We want the density of states near the Fermi level of Sc (hcp) to come to 1.73 states/eV per atom, within 0.01 states/eV per atom, by changing the strain along [0001] under uniaxial stress. Calculations with PBEsol in the unnamed code show when it does. The choice is limited to -4.5, -3, -1.5 and 0 %, the only settings at which runs can be made.

A first run at 0 % gives 1.92 states/eV per atom. The first result, taken at an end of the range, was too high. That leaves settings on one side only, so we go on with −1.5 %, which yields 1.85 states/eV per atom. A linear estimate from the last two runs points to about −4.1 %, so we run at −4.5 %, the closest setting, and get 1.73 states/eV per atom. This is within the tolerance, so the search stops here.